Among 9 crystals of space group P-42_1m, one with an effective hole mass of 2.2 mₑ, within 0.1 mₑ, was sought. Each candidate was calculated in turn with PBEsol in GPAW. The band gap of each candidate was known from earlier calculations and is listed below.

| candidate | band gap (eV) |
|---|---|
| Ba2CdGe2O7 | 2.9 |
| Ba2MgGe2O7 | 3.6 |
| HfSnO4 | 2.6 |
| HfGeO4 | 2.4 |
| YAgS2 | 1.2 |
| ScAgS2 | 0.7 |
| Ba2ZnGe2O7 | 3.1 |
| HfSiO4 | 3.0 |
| Zn2Cd2TeSeS2 | 0.8 |

Among crystals of space group P-42_1m, a larger band gap mostly went with a larger effective hole mass in earlier results, and the search made use of this. The search began with HfGeO4, whose effective hole mass came out as 1.9 mₑ. The result was below the target, and the next candidate was chosen with a larger band gap. This was HfSnO4 (2.6 eV), which gave 1.7 mₑ. Contrary to the rule of thumb, HfSnO4 took the value further from the target. The band gap alone did not decide the outcome, and the search went on. Since the value was too low, HfSiO4 was calculated next, as its band gap of 3.0 eV was larger. The result was 2.2 mₑ. This crystal satisfied the target within the tolerance, and no further candidates were checked.